The band gap of MgZn5O6 (Cm) is to be brought to 0.6 eV, within 0.1 eV, by choosing the share of Zn replaced by Cd. The calculations use CP2K with PBE+D3. Calculations can be done at 0, 40, 60 and 100 % and at no other setting.

At 100 %, the first run gives 0.2 eV. A value that is too low at the outermost setting leaves a single direction open. The search therefore continues with 40 % and obtains 0.6 eV. With this value the target of 0.6 eV is met, and no further run is needed.